## Finding the biaxial strain in the (001) plane that gives CoSbS (P2_13) a wanted volume per atom

The question here concerns CoSbS (P2_13): what biaxial strain in the (001) plane brings its volume per atom to 15.592 Å³, give or take 0.030 Å³? Calculations with MACE-MPA-0+D3(BJ), carried out in MACE 0.3.16, provide the answer. The settings available for the runs are limited to -2.4, -1.6, -0.8 and 0 %.

The search opens with a run at 0 %, and the result is 16.113 Å³. The result up to this point is too high. It is known that stretching a crystal usually gives it more volume, so the setting has to be shifted accordingly, and with -0.8 % the calculation gives 15.932 Å³. The linear estimate based on the two most recent runs is about -2.30 %. Since -2.4 % is the nearest setting available, we calculate there and find 15.577 Å³. Since this is within the tolerance, no further runs are needed, and the search ends after three runs.

The table below lists all of the runs described above, in the order in which they were made.

```
strain (%)  volume per atom (Å³)
0                         16.113
-0.8                      15.932
-2.4                      15.577
```